## The minimum direct gap across crystals of space group R3m and the search for a target value

The task is to find, among 9 crystals of space group R3m, a crystal whose minimum direct gap is 2.343 eV within 0.100 eV. The calculations use PBE in Quantum ESPRESSO. They are done one candidate at a time. The crystal structures were relaxed beforehand with PBEsol.

For each candidate, the mean atomic mass is already known:

```
candidate  mean atomic mass (u)
NaHO                         13
Si3Sn                        51
Zn2TeS                       73
Na2Li2SO                     18
Ga2AsP                       61
ScZnAlO4                     29
Sc3PO7                       25
GaAlSb2                      85
Si3Ge5                       56
```

We know something from earlier results. In crystals of space group R3m, the minimum direct gap is mostly smaller when the mean atomic mass is higher. The search uses this. First candidate: Si3Sn, with a minimum direct gap of 0.366 eV. Below the target, so we move to a lower mean atomic mass. Na2Li2SO (18 u) yields 2.351 eV. That crystal meets the target of 2.343 eV. The search ends after two runs.